For AlGaO3 (R-3), the electron affinity depends on the thickness of a film with (0001) faces. Using PBE0@PBE in GPAW 26.7.0, we search for the thickness of a film with (0001) faces that gives 2.22 eV, within 0.01 eV. These calculations start from structures relaxed with PBE. Consider only 4.5, 8.9, 13.4 and 17.9 Å, since runs at any other setting are not possible here.

At 17.9 Å, the calculation yields 2.13 eV. The first value is too low, and it was obtained at an end of the range. Only one direction is left. Setting 8.9 Å gives 2.22 eV. The value is accepted. In total, two runs were made.